We wanted to find the biaxial strain in the (001) plane at which CsCuCl3 (C222_1) had a density of 3.849 g/cm³, give or take 0.006 g/cm³. For that we ran PBEsol in VASP. Only the settings -1, -0.5, 0, +0.5 and +1 % are admissible for the calculations.

We opened with a run at 0 %. It returned 3.907 g/cm³. Since stretching a crystal usually lowers its density, and our value was too high, we went to +0.5 % next. It came out at 3.880 g/cm³. A straight line through the last two runs reached the target at about +1.07 %. The nearest setting available was +1 %, and it gave 3.847 g/cm³. This was close enough to 3.849 g/cm³, so no further runs were needed.

Here are all the runs we just went through, in the order we did them.

| strain (%) | density (g/cm³) |
|---|---|
| 0 | 3.907 |
| 0.5 | 3.880 |
| 1 | 3.847 |